Search over strain along [001] under uniaxial stress for the target minimum direct gap of TiSiO4 (C2)

We looked for the strain along [001] under uniaxial stress at which the minimum direct gap of TiSiO4 (C2) comes to 3.596 eV, allowing a tolerance of 0.005 eV. Each run used revPBE in SIESTA. Bear in mind that we can only look at 0, +1.5, +3 and +4.5 %, since those are the settings for which runs can be done here.

Starting from +4.5 %, the first result is 3.485 eV. The first run sat at one end of the available settings and its value came out too low. That leaves only the settings on one side, so the next run uses +1.5 %, which gives 3.599 eV. This is within the tolerance of the target, so the search stops here after two runs.